The question is which of 9 crystals of space group Pmm2 has a band gap of 2.16 eV, within 0.06 eV. We calculate the band gap one candidate at a time, with PBEsol+U in SIESTA. The structures used here were not relaxed with the same method. They had been relaxed earlier with PBEsol.

We already know the mean atomic mass of all candidates, as follows.

| candidate | mean atomic mass (u) |
|---|---|
| KScTi2O6 | 28 |
| BaCaTi2O6 | 37 |
| KTi2AlO6 | 26 |
| BaTi2PbO6 | 54 |
| KTi2BiO6 | 44 |
| HfSnPb2O6 | 81 |
| ZrSnPb2O6 | 72 |
| BaTi2SnO6 | 45 |
| TiSnPb2O6 | 68 |

In earlier results for crystals of space group Pmm2, the mean atomic mass and the band gap mostly move in opposite directions: a higher mean atomic mass tends to come with a smaller band gap. This informs which candidate we take.

Our first choice is TiSnPb2O6. The result is 1.95 eV.

That is too low, so we turn to a crystal with a lower mean atomic mass: BaTi2PbO6, whose mean atomic mass is 54 u. It gives 2.15 eV.

This crystal satisfies the requirement, and we can stop after two runs.